Using r2SCAN in the unnamed plane-wave code, we searched among 12 crystals that contain hafnium for one whose Drude plasma energy is 5.454 eV, allowing a deviation of 0.100 eV, and calculated the candidates one by one. Earlier calculations have already given the volume per atom for every candidate, and these values are collected in the following table.

| candidate | volume per atom (Å³) |
|---|---|
| HfW2C3 (P-3m1) | 11.0 |
| HfNi2Si2 (I4/mmm) | 13.3 |
| HfNbSi2 (R-3m) | 17.9 |
| Hf2AlCu (P4/mmm) | 17.5 |
| HfTaV2Ge2 (P4mm) | 15.7 |
| HfTiNbN3 (I4mm) | 10.8 |
| HfMoN (P3m1) | 13.7 |
| Zr2HfCN2 (I4/mmm) | 12.2 |
| ZrHfCN (R3m) | 12.3 |
| HfTaNbN3 (I4mm) | 11.1 |
| HfB (rock salt) | 14.0 |
| Hf2InC (R-3m) | 17.6 |

Among crystals that contain hafnium, a larger volume per atom has generally gone together with a lower Drude plasma energy in earlier results, so the search was steered accordingly.

Our starting point was HfTiNbN3, for which the calculation gave 7.102 eV. This is too high, so we turned next to a crystal with a larger volume per atom, namely HfMoN, whose volume per atom is 13.7 Å³. It gave 4.600 eV. A linear estimate from the latest two points places the target at a volume per atom of about 12.7 Å³, and ZrHfCN, whose volume per atom of 12.3 Å³ is closest among those left, gave 6.663 eV. From a linear estimate based on the last two results we expected the target near a volume per atom of 13.1 Å³, so we took HfNi2Si2, the closest remaining candidate at 13.3 Å³, and obtained 5.502 eV. The search therefore stopped with this crystal as the one being looked for.